The question is which of 8 crystals of four elements has an effective hole mass of 0.33 mₑ, within 0.03 mₑ. I calculated the effective hole mass one candidate at a time with PBEsol in the unnamed code. Here is the band gap for each candidate, taken from earlier calculations:

```
candidate   structure  band gap (eV)
YBi3Se2O4        Amm2          1.452
Ti2SiGeO8          C2          4.095
Sr2HfGeO6       Fm-3m          4.565
ZrHfPb2O6        Amm2          2.586
ZrTiCo2P2       P-4m2          1.162
V2BiSbO8         P422          0.798
Zn4Cd3SnO8         Cm          0.670
SrSc2ZrO6         R32          3.135
```

Earlier results for crystals of four elements suggest that the effective hole mass is mostly larger when the band gap is larger. That guided my choice.

I started with YBi3Se2O4, which gives 0.50 mₑ. Since the value is too high, the next choice is V2BiSbO8, whose band gap is smaller at 0.798 eV. The result is 0.31 mₑ. So this is the crystal I was looking for.